Searching among crystals of four elements for a chosen maximum zone-centre phonon frequency without LO shift

To find a crystal among 13 crystals of four elements whose maximum zone-centre phonon frequency without LO shift is 964.9 cm⁻¹, within 20.0 cm⁻¹, we run PBE calculations in Quantum ESPRESSO for one candidate at a time. Earlier calculations provide the mean nearest-neighbour distance of each candidate, and we list these values here.

```
candidate,mean nearest-neighbour distance (Å)
Ba2ScNbO6 (Fm-3m),2.21
YScInN3 (P3m1),2.33
ZrHfTi2O8 (I-4),1.91
Al2BP2N (P3m1),1.96
YAlGaN3 (Cm),1.98
CaLiInF6 (P-31c),2.11
NaLiTa2S6 (R3),2.40
RbCaIBr2 (Pmma),3.08
LiCdPO4 (I-4),1.72
YBe2N2Cl (P-6m2),2.01
MgZnHgTe3 (P3m1),2.77
Sc3BePS4 (P-43m),2.30
AlGa2As2P (Imm2),2.42
```

The choice is guided by a trend seen in earlier results for crystals of four elements: a larger mean nearest-neighbour distance mostly comes with a lower maximum zone-centre phonon frequency without LO shift.

1. The search opens with Sc3BePS4, whose maximum zone-centre phonon frequency without LO shift is 631.9 cm⁻¹.
2. The result is too low. Following the rule of thumb, we pick LiCdPO4, which has a smaller mean nearest-neighbour distance of 1.72 Å, and obtain 969.9 cm⁻¹.

The result agrees with 964.9 cm⁻¹ within the tolerance, so this is the crystal that was sought.